The aim of this search is the share of Sn replaced by Ge that brings the mean nearest-neighbour distance of MgSn3O4 (Amm2) to 2.1269 Å within 0.0060 Å. All runs use rVV10 in the unnamed code. I have set up calculations at 0, 33.3, 66.7 and 100 % only. Settings between these values are not possible.

I started at 100 %, which gives 2.0072 Å. First run: extreme setting, value too low. Remaining settings lie on one side. Run at 33.3 % gives 2.0670 Å.

The direction was right, but the step was too short. The next run, further on at 0 %, gives 2.1293 Å. This is within the tolerance, so I stopped the search after three runs.